At which strain along [110] under uniaxial stress does the uniaxial stress of CuAgSn (I4/mmm) reach −1.613 GPa, within 0.200 GPa? Calculations with PBE in VASP answer this. Calculations can be done for -2.4, -1.2, +1.2 and +2.4 % and for no other setting.

First run: at +2.4 %, the value is 1.309 GPa. So far the result is too high. Since more stretching needs more tensile stress, the next run uses +1.2 %. The result is 0.720 GPa. The last two runs, joined by a straight line, hit the target near −3.6 %. The closest available setting is −2.4 %, which gives −1.692 GPa. The result lies within the tolerance. No further runs are needed.

The following table collects every run, in order of execution.

```
strain (%)  uniaxial stress (GPa)
2.4                         1.309
1.2                         0.720
−2.4                       −1.692
```